## Screening crystals of three elements for a chosen volume per atom

One at a time, 16 crystals of three elements are calculated with MACE-MPA-0+D3(BJ) in MACE until one has a volume per atom of 23.8 Å³, within 0.9 Å³.

Each candidate comes with a known mean atomic mass, listed below.

\begin{tabular}{lrr}
\hline
candidate & structure & mean atomic mass (u) \\
\hline
SiSeS & P3m1 & 46.4 \\
Ta2W2O11 & R-3m & 60.4 \\
TaAlO4 & P2/c & 45.3 \\
ZrAsBr & P3m1 & 82.0 \\
BiSbTe3 & P2/m & 142.7 \\
AlIn3P4 & P3m1 & 61.9 \\
MgSnO3 & R-3 & 38.2 \\
Zn3CdSe4 & P-43m & 78.1 \\
Al2CdTe4 & spinel & 96.7 \\
Sc2Te2Se & R3m & 84.8 \\
Mo3Te2S4 & Cm & 74.6 \\
Cs6Br4O & R-3c & 103.0 \\
Na3AgO2 & R-3m & 34.8 \\
LiNbO3 & R-3 & 29.6 \\
In2SeS & R3m & 85.2 \\
In4Sb3As & Cm & 112.4 \\
\hline
\end{tabular}

The choice is guided by earlier results for crystals of three elements: where the mean atomic mass is higher, the volume per atom is mostly larger as well. The first result, for TaAlO4, is 10.2 Å³. That is too low, so a crystal with a higher mean atomic mass comes next: Al2CdTe4, with 96.7 u. It gives 28.8 Å³. By a straight line through the last two points, the target lies at a mean atomic mass near 82.9 u. The closest candidate left, ZrAsBr at 82.0 u, yields 25.5 Å³. Through the last two results, a straight line meets the target near a mean atomic mass of 74.4 u. Mo3Te2S4, with 74.6 u, is closest of those left and gives 19.5 Å³. Linear estimate from the last two results: a mean atomic mass of about 79.9 u. Next is Zn3CdSe4, nearest at 78.1 u, giving 24.2 Å³. That meets the target of 23.8 Å³, and the search stops after five runs.